A crystal with a minimum direct gap of 1.4 eV, within 0.1 eV, was searched for among 11 crystals that contain lead. To this end, the minimum direct gap was computed with VASP 6.6.1, using rev-vdW-DF2, for one candidate at a time. Prior to these calculations, all structures were relaxed at the PBE level.

The mean atomic mass of each candidate, which is already known, is listed in the following table.

| candidate | structure | mean atomic mass (u) |
|---|---|---|
| CdPbSeS | R3m | 107.66 |
| Rb2PbO3 | Cmc2_1 | 71.02 |
| Sr2SnPbO6 | C2/m | 59.71 |
| SrTi2PbO6 | P4/mmm | 48.65 |
| TiSnPb2O6 | P4mm | 67.70 |
| CaTi2PbO6 | P4/mmm | 43.90 |
| Pb2SeS | R-3m | 131.36 |
| MoPbO4 | I4_1/a | 61.19 |
| Cs2PbO3 | Cmc2_1 | 86.84 |
| MgZnPbS3 | Imm2 | 65.51 |
| Hg2Pb2SeS3 | R3m | 123.84 |

Earlier results for crystals that contain lead show that those with a higher mean atomic mass mostly have a smaller minimum direct gap. This trend was used to guide the choice of candidates.

The search was started with Pb2SeS, giving 0.4 eV. Since the value fell short of the target, Cs2PbO3, with a lower mean atomic mass of 86.84 u, was calculated next, yielding 1.4 eV. Since this result lies within the tolerance, the search was concluded with this crystal.